Using MACE with MACE-MPA-0+D3(BJ), we go through 13 crystals of three elements, one at a time, to find a formation energy of -1.93 eV/atom within 0.10 eV/atom.

Earlier work has given us the volume per atom for all candidates, shown in the following table.

```
candidate           volume per atom (Å³)
ZrPtS4 (P2/m)                       20.3
GeSnS4 (P-42_1m)                    21.3
SnSeS (Cc)                          27.8
LaAlSe3 (R-3c)                      23.2
ZrTiO4 (Pmn2_1)                     19.3
Bi4Se3S3 (C2/m)                     27.0
CaCu2O2 (I4_1/amd)                  13.0
ThGeO4 (I4_1/a)                     12.7
LiInS2 (R-3m)                       18.1
Al3BiAs2 (Imm2)                     25.2
ZnGa2S4 (I-42m)                     20.7
La2SO6 (C2/c)                       13.6
LaScO3 (I4/mcm)                     13.1
```

For crystals of three elements, earlier results suggest a simple guide: a larger volume per atom usually comes with a higher formation energy.

Our first calculation is for GeSnS4, and it gives a formation energy of -0.24 eV/atom. We need to come down, so we try a smaller volume per atom: La2SO6 at 13.6 Å³, which gives -3.03 eV/atom. A linear estimate from the last two results points to a volume per atom near 16.6 Å³. Among those left, LiInS2 is closest with 18.1 Å³, and its result is -1.04 eV/atom. This search ends without a hit. The guiding rule, together with the three runs made, suggests a volume per atom somewhere from 13.6 Å³ to 18.1 Å³, yet every candidate left to try sits outside that range. The nearest value came from LiInS2, at -1.04 eV/atom.